# A target effective electron mass among crystals that contain hafnium

This search runs through 16 crystals that contain hafnium one by one. It stops at an effective electron mass of 0.46 mₑ, within 0.03 mₑ. All calculations use PBE in CP2K.

Each candidate has a minimum direct gap from earlier calculations. These are listed below.

| candidate | structure | minimum direct gap (eV) |
|---|---|---|
| HfSn3S8 | R-3m | 0.655 |
| Zr2HfSnO8 | Amm2 | 2.788 |
| HfPbSO2 | P4/mmm | 1.475 |
| CaHfO3 | cubic perovskite | 4.181 |
| Mg4HfN4 | P-43m | 2.458 |
| HfSi2GeN4O2 | P1 | 3.389 |
| HfSi2N4 | Pm | 2.508 |
| HfGe2SnO8 | Cmmm | 1.267 |
| BaMgZrHfO6 | Pmmm | 1.966 |
| HfSn3O8 | Immm | 1.411 |
| Sr2HfSi2O8 | P4bm | 4.049 |
| Hf3SnO8 | P-43m | 3.901 |
| HfZn2SnO6 | R3 | 2.486 |
| BaCaHf2O6 | I4mm | 3.683 |
| HfSi2SnO8 | P3 | 3.401 |
| HfAu2S3 | Cc | 2.075 |

Among crystals that contain hafnium, a larger minimum direct gap mostly goes with a larger effective electron mass. Earlier results show this. The choice of candidate follows it.

CaHfO3 is calculated first. It gives 0.51 mₑ. The result exceeds the target. So the search moves to a smaller minimum direct gap, picking Sr2HfSi2O8 (4.049 eV). The result is 0.47 mₑ. The result matches 0.46 mₑ. This crystal is the answer.